So, for SiC (wurtzite), we're looking for the thickness of a hydrogen-capped film with (10-10) faces where the ionisation energy comes out at 4.919 eV, within 0.004 eV. Each run is a PBE calculation in the unnamed plane-wave code. Our options for the calculation are 5.4, 10.7, 16.1 and 21.4 Å. Any answer has to be one of these.

At 5.4 Å, the first calculation comes out at 5.069 eV. Look at where we started: an end of the range, and the value was already too high. Only one direction is left, so we go to 16.1 Å, which gives 4.930 eV. Since the step was in the right direction but too small, 21.4 Å is next, and it gives 4.920 eV. Close enough to 4.919 eV, and the search ends after three runs.

Putting it all together, this table has each run in sequence, first to last.

| thickness (Å) | ionisation energy (eV) |
|---|---|
| 5.4 | 5.069 |
| 16.1 | 4.930 |
| 21.4 | 4.920 |